Which of 9 crystals of four elements has a formation energy of -1.71 eV/atom, within 0.09 eV/atom? We calculate the formation energy for one candidate at a time, with PBE in CP2K.

Past calculations have worked out the mean nearest-neighbour distance for each of these crystals. The table below collects them.

| candidate | structure | mean nearest-neighbour distance (Å) |
|---|---|---|
| MgScS2I | I-4m2 | 2.59 |
| LuSc2AlO6 | R3 | 2.01 |
| Ga2In4As5P | Cm | 2.57 |
| ScInSi2O7 | C2 | 1.73 |
| BaPbAsBr | Pmm2 | 2.98 |
| HfTaZnRe | F-43m | 2.81 |
| ZrHf3Si2N2 | Pm | 2.31 |
| Li2AlInTe4 | I-4 | 2.70 |
| Ca2CuAsO4 | P4/mmm | 2.14 |

Earlier results give a useful hint, at least for crystals of four elements. The mean nearest-neighbour distances and formation energies mostly move together. So a candidate with a larger mean nearest-neighbour distance likely has a higher formation energy.

First up is MgScS2I, with a formation energy of -1.35 eV/atom.

To bring the value down, we need a smaller mean nearest-neighbour distance. ZrHf3Si2N2 has 2.31 Å and gives -1.15 eV/atom.

The rule of thumb fails for ZrHf3Si2N2. Its result lies further off. Clearly the mean nearest-neighbour distance is not the only factor, so the search goes on. To bring the value down, we need a smaller mean nearest-neighbour distance. Ca2CuAsO4 has 2.14 Å and gives -1.71 eV/atom.

The result is within the tolerance of the target value. This crystal is the answer.